## Finding the shear strain between [110] and [001] that gives Cu3Au (Cu3Au type) a wanted Fermi velocity

We want the Fermi velocity of Cu3Au (Cu3Au type) to come to 8.297 ×10⁵ m/s, within 0.002 ×10⁵ m/s, by changing the shear strain between [110] and [001]. Calculations with PBE in FLEUR show when it does. The structures used here come from an earlier relaxation with PBEsol, a different method. The choice is limited to 0, +0.75, +1.5 and +2.25 %, the only settings at which runs can be made.

The search begins at 0 %, which gives 8.292 ×10⁵ m/s.

The first result, taken at an end of the range, was too low. That leaves settings on one side only, so we go on with +1.5 %, which yields 8.350 ×10⁵ m/s.

Now the target is enclosed by the runs at 0 % and +1.5 %. Between them we pick +0.75 %, which gives 8.304 ×10⁵ m/s.

No setting hits the target. The neighbours 0 % and +0.75 % give results on either side of 8.297 ×10⁵ m/s, but neither is within the tolerance. The closer one is 0 %, with 8.292 ×10⁵ m/s. A straight line between the two reaches 8.297 ×10⁵ m/s at about +0.31 %.